We searched 11 crystals that contain bismuth for a formation energy of -1.10 eV/atom within 0.10 eV/atom, calculating one candidate at a time with LDA in VASP. Each candidate's mean nearest-neighbour distance, from earlier calculations:

\begin{tabular}{lr}
\hline
candidate & mean nearest-neighbour distance (Å) \\
\hline
BiSbTeSe2 (R3m) & 2.92 \\
Sr2TaBiO6 (P4/mmm) & 2.21 \\
BiPTe2Se (R3m) & 2.85 \\
TiBiO3 (cubic perovskite) & 2.11 \\
Lu2GaBiO6 (P-6m2) & 2.09 \\
Bi3N5 (Imm2) & 2.19 \\
Al2Ni4BiSb (Pm) & 2.45 \\
Bi2TeO2 (I4/mmm) & 2.53 \\
MnBiO4 (Cmcm) & 1.89 \\
PtBi (NiAs type) & 2.79 \\
GeBi2Te4 (I-4m2) & 2.99 \\
\hline
\end{tabular}

Earlier results for crystals that contain bismuth show that those with a larger mean nearest-neighbour distance mostly have a higher formation energy, which guides the choice.

The search begins with Sr2TaBiO6, at -2.65 eV/atom. Below the target, hence PtBi next, whose mean nearest-neighbour distance of 2.79 Å is larger. Result: -0.27 eV/atom. A linear estimate from the last two results points to a mean nearest-neighbour distance near 2.59 Å, so we take Bi2TeO2 (2.53 Å), the nearest remaining, and get -1.14 eV/atom. The target, -1.10 eV/atom, is met within tolerance, so the search ends with this crystal after three runs.